This search targets a bulk modulus of 72.10 GPa (within 6.00 GPa) among 16 crystals that contain phosphorus. I calculate candidates one by one with PBEsol in the unnamed plane-wave code. The table gives the formation energy of every candidate, as obtained in earlier calculations.

```
candidate      structure  formation energy (eV/atom)
Al3Ga2AsP4           R3m                      −0.476
Ta2BP               R-3m                      −0.689
CuBiPCl           Pmn2_1                      −0.226
Ga4SbAsP2            I-4                      −0.287
In5As2P3           I-4m2                      −0.199
AlGaSbP            I-4m2                      −0.235
MgGePN              P3m1                      −0.421
In5AsP4             Imm2                      −0.204
Zn2SiGeP4            I-4                      −0.267
Mg2Ge2AsP3            C2                      −0.279
Al4Ga2Sb3AsP2         Pm                      −0.229
Ti3Mo3P4C2         P-3m1                      −0.686
Hf2AsP          P6_3/mmc                      −1.275
AlIn4As3P2         I-4m2                      −0.240
B6SbP5              P31m                      −0.258
TiNbPC            P4/mmm                      −0.611
```

Earlier results for crystals that contain phosphorus show that those with a higher formation energy mostly have a lower bulk modulus. I use this trend to guide the choice of the next candidate.

1. The first candidate is In5As2P3, for which I obtain 61.72 GPa.
2. Too low. A crystal with a lower formation energy comes next, namely AlIn4As3P2 at −0.240 eV/atom, which gives 63.12 GPa.
3. The value lies below the target, so I select Ga4SbAsP2, with a lower formation energy of −0.287 eV/atom. I find 70.85 GPa.

The value agrees with 72.10 GPa within the tolerance, so this crystal is the answer to the search.